Which of 12 crystals of four elements has an effective hole mass of 0.699 mₑ, within 0.040 mₑ? We calculate the effective hole mass one candidate at a time with r2SCAN in VASP 6.6.1.

The candidates and their band gap, as obtained in earlier calculations, are:

```
candidate,structure,band gap (eV)
YSc4InN6,C2/m,1.19
MgZn4CdO6,Cmmm,0.68
AlGaAg2Te4,I-4,1.14
CdSnAsP,Cc,0.34
Li4Nb4SO7,Cm,1.61
Cs3Mg3Br7Cl2,C2/m,4.69
Cs2LiSbI6,Fm-3m,2.00
ZnPb3Se2S2,P3m1,1.27
Zn3CdHgSe5,Imm2,0.93
MgZnHgS3,P3m1,1.28
Zn2CdHgS4,Cm,1.29
Na2CaSiO4,I-42m,4.58
```

For crystals of four elements, a larger effective hole mass has mostly been found together with a larger band gap, and the selection relies on this. The search begins with Cs3Mg3Br7Cl2. Its calculated effective hole mass is 1.338 mₑ. This is too high, so a crystal with a smaller band gap follows: Na2CaSiO4, with 4.58 eV. It gives 3.989 mₑ. Against expectation, the value for Na2CaSiO4 moved away from the target, showing that band gap is not all that counts. Since the value lies above the target, we choose CdSnAsP, a crystal with a smaller band gap (0.34 eV). It returns 0.080 mₑ. Linear estimation gives a band gap of about 1.01 eV for the target. Among the candidates left, Zn3CdHgSe5 lies nearest at 0.93 eV, and its result is 0.217 mₑ. The value is too low. Next comes Li4Nb4SO7, with a larger band gap of 1.61 eV, giving 0.726 mₑ. This crystal meets the target of 0.699 mₑ within the tolerance, so the search stops here.